**Finding the pressure that gives Al (fcc) a chosen heat capacity at 300 K**

We look for the pressure that brings the heat capacity at 300 K of Al (fcc) to 23.77 J/(K·mol of atoms), allowing a tolerance of 0.07 J/(K·mol of atoms). The calculations use PBEsol in Quantum ESPRESSO. Since calculations could be done at 0, 3, 6 and 12 GPa only, the question must be answered among these values.

We begin at 12 GPa and obtain 22.32 J/(K·mol of atoms). The first run used a setting at the end of the available range, and its result was too low. Only settings on one side therefore remain, and the next to try is 6 GPa, which gives 22.95 J/(K·mol of atoms). Fitting a straight line to the last two runs puts the target at about -1.8 GPa. We take 0 GPa, as close as we can get, and find 23.80 J/(K·mol of atoms). This is within the tolerance, so the search ends here.